Which of 10 crystals of three elements has a volume per atom of 9.2 Å³, within 0.3 Å³? We calculate the volume per atom one candidate at a time with PET-OMat-S in UPET 0.3.1.

Known values of mean atomic mass for all candidates are given below.

<table>
<tr><th>candidate</th><th>mean atomic mass (u)</th></tr>
<tr><td>GaSbP2 (Pmmn)</td><td>63.4</td></tr>
<tr><td>Al4RuMo (Cmmm)</td><td>50.8</td></tr>
<tr><td>ZnHg3S4 (P-43m)</td><td>99.4</td></tr>
<tr><td>ZnIn2F4 (I4/mmm)</td><td>53.0</td></tr>
<tr><td>Ti2SiGe3 (P2/c)</td><td>57.0</td></tr>
<tr><td>Mn2Fe2Co (I4mm)</td><td>56.1</td></tr>
<tr><td>TaNbO4 (P2_1/c)</td><td>56.3</td></tr>
<tr><td>HfZn2Ga (P4/mmm)</td><td>94.7</td></tr>
<tr><td>FeBO3 (R-3c)</td><td>22.9</td></tr>
<tr><td>Ca3Mn2O7 (Cmc2_1)</td><td>28.5</td></tr>
</table>

Guided by earlier results, in which crystals of three elements with a higher mean atomic mass mostly show a larger volume per atom, the search proceeds accordingly.

Mn2Fe2Co is tried first, with a volume per atom of 11.3 Å³.

This is too high, so a crystal with a lower mean atomic mass follows: ZnIn2F4 (53.0 u), giving 17.5 Å³.

ZnIn2F4 departs from the expected trend, moving away from the target. Factors beyond the mean atomic mass matter, and the search continues. Since the value lies above the target, we turn to Ca3Mn2O7, whose mean atomic mass is lower at 28.5 u. It gives 11.6 Å³.

To lower the result, the next candidate has a lower mean atomic mass: FeBO3 at 22.9 u, yielding 9.3 Å³.

With this result, the crystal matching 9.2 Å³ is found.